**Searching crystals that contain aluminium for a target effective electron mass**

The aim is to find, among 15 crystals that contain aluminium, one with an effective electron mass of 0.265 mₑ, within 0.010 mₑ. Candidates are calculated one by one with PBE+D3 in SIESTA 5.4.2. The crystal structures were relaxed beforehand with PBEsol.

From earlier calculations, the candidates have the following minimum direct gaps:

```
candidate,structure,minimum direct gap (eV)
AlGa3O6,Cm,2.7
AlInO3,R3c,2.5
AlGa3O6,R3,3.5
AlGaInN3,P2_1,1.9
GaAlSb2,P3m1,0.4
Al2In3As5,Imm2,0.6
AlInCdO4,R3m,1.1
Al3Ga2As3P2,Imm2,1.4
Al2GaInSb4,Cm,0.5
AlGaO3,R3,4.0
Mg3Al2O6,R3m,3.7
AlGaIn2Sb4,I-4,0.3
Al2Ga2InP5,Imm2,1.4
AlInHgTe4,I-4,1.2
Al5C3N,P6_3/mmc,2.1
```

Among crystals that contain aluminium, earlier results link a larger minimum direct gap to a larger effective electron mass in most cases. The search uses this. The first candidate is AlGaO3, with an effective electron mass of 0.328 mₑ. A smaller minimum direct gap should lower the result, so AlGa3O6 (R3) (3.5 eV) follows and gives 0.271 mₑ. The search ends here. This crystal meets the target of 0.265 mₑ.